## Screening of crystals of space group P-43m for a target refractive index

The question is which of 13 crystals of space group P-43m has a refractive index of 2.373, within 0.030. The refractive index is calculated for one candidate at a time with PBE in VASP. The minimum direct gap of each candidate is known from earlier calculations and is listed in the following table.

```
candidate   minimum direct gap (eV)
AlB3N4                         3.60
Y2Mg3As4                       1.71
SiC7                           2.90
TaCu3S4                        2.34
Mg4HfN4                        2.64
TaCu3Te4                       1.60
NbCu3S4                        2.08
TaCu3Se4                       2.05
Hf3GeO8                        4.35
NbCu3Se4                       1.81
SrLi3AlTe4                     1.43
Al3GaP4                        1.68
Mg3ZnSe4                       2.08
```

Within crystals of space group P-43m, those with a larger minimum direct gap have in earlier results mostly shown a lower refractive index. The next candidate is chosen with this in mind.

The first candidate is TaCu3S4, whose refractive index comes out as 2.442. Being above the target, the result points to a crystal with a larger minimum direct gap. For Mg4HfN4, with 2.64 eV, the calculation gives 2.363. With this result the search among the crystals is complete, after two runs.